Search among films with (100) faces for a given work function

Among 11 films with (100) faces, one is sought whose work function lies within 0.060 eV of 3.207 eV. The work function is obtained candidate by candidate from PBEsol calculations in GPAW.

The mean nearest-neighbour distance of each candidate is known from earlier calculations and is listed below.

\begin{tabular}{lrrr}
\hline
candidate & crystal structure & film & mean nearest-neighbour distance (Å) \\
\hline
VPt3(100) & I4/mmm & 5.8 Å & 2.6696 \\
ZrTi(100) & – & 8 Å, Ti at the surface & 2.8419 \\
ZrTiSi2Ge2(100) & C2 & 8.7 Å & 2.5755 \\
Mn3BP2(100) & – & 8 Å, B at the surface & 2.1505 \\
LaAl3Cu(100) & – & 8 Å, Cu at the surface & 2.6003 \\
MoAs2(100) & C2/m & 4.0 Å & 2.5286 \\
AlBP2(100) & C2/m & 17.6 Å & 2.0053 \\
TiTa(100) & Cmmm & 6.5 Å & 2.7268 \\
LaRhGe3(100) & I4mm & 8.8 Å & 2.5670 \\
Hf4ZnAu(100) & C2/m & 17.0 Å & 2.8744 \\
AlCu3(100) & Pmmn & 6.3 Å & 2.5561 \\
\hline
\end{tabular}

Within films with (100) faces, earlier work shows that a smaller work function is mostly found together with a larger mean nearest-neighbour distance, and candidates are chosen accordingly. The first calculation, for Mn3BP2(100), yields 4.987 eV. The value lies above the target, so ZrTi(100), whose mean nearest-neighbour distance of 2.8419 Å is larger, is calculated next, giving 3.241 eV. As the value meets the target of 3.207 eV within the tolerance, the search ends with this crystal.